Search among crystals of space group Pmm2 that contain palladium for a given net spin moment per atom

Using PBE in GPAW, the net spin moment per atom is calculated for candidates from 9 crystals of space group Pmm2 that contain palladium in turn until one lies within 0.03 μB of 1.16 μB. Earlier calculations provide the density of states near the Fermi level of all candidates. They are collected in the table below.

| candidate | DOS within 0.2 eV of the Fermi level (states/eV per atom) |
|---|---|
| Fe2Co3Ni2Pd | 0.769 |
| FeCoPd2 | 0.913 |
| MnNi4PdPt2 | 1.317 |
| Fe3NiPdPt | 0.593 |
| Co2NiPd | 1.041 |
| Co3NiPdPt | 1.171 |
| Mn3NiPdPt | 0.486 |
| CoNi3PdPt3 | 1.346 |
| Fe3Pd5 | 0.801 |

The candidates are crystals of space group Pmm2 that contain palladium. For such crystals of space group Pmm2 that contain palladium, earlier results link a higher density of states near the Fermi level with a smaller net spin moment per atom in most cases. The choice relies on this link.

The first calculation, for FeCoPd2, yields a net spin moment per atom of 1.35 μB. The result is too high, so the next candidate has a higher density of states near the Fermi level: Co2NiPd, at 1.041 states/eV per atom. It gives 1.16 μB. With this result the target of 1.16 μB is met, and the search stops after two runs.